**A survey of crystals of two elements for a target volume per atom**

There are 11 crystals of two elements to choose from, and the aim is a volume per atom of 13.7 Å³, within 0.4 Å³. Each candidate's volume per atom is computed separately at the RPBE level in SIESTA 5.4.2.

For each candidate, the mean atomic mass is available beforehand, as shown below.

| candidate | mean atomic mass (u) |
|---|---|
| Na2O (Pn-3m) | 20.7 |
| TiC (P6_3mc) | 29.9 |
| Si3N4 (Fd-3m) | 20.0 |
| Ta2O5 (I4/mmm) | 63.1 |
| Si2C (Imm2) | 22.7 |
| MgB2 (P6/mmm) | 15.3 |
| TaMn2 (P6_3/mmc) | 96.9 |
| NbC (rock salt) | 52.5 |
| NbO2 (I4_1/amd) | 41.6 |
| NbIr3 (Cu3Au type) | 167.4 |
| Ru3W2 (R-3m) | 134.2 |

Among crystals of two elements, a higher mean atomic mass has generally gone together with a larger volume per atom in earlier results. The search makes use of this.

We begin with NbC, which gives 11.4 Å³. The next candidate, TaMn2, has a higher mean atomic mass, namely 96.9 u, since the last result was too low. Its value is 13.4 Å³. This crystal therefore meets the requirement, and the search is complete.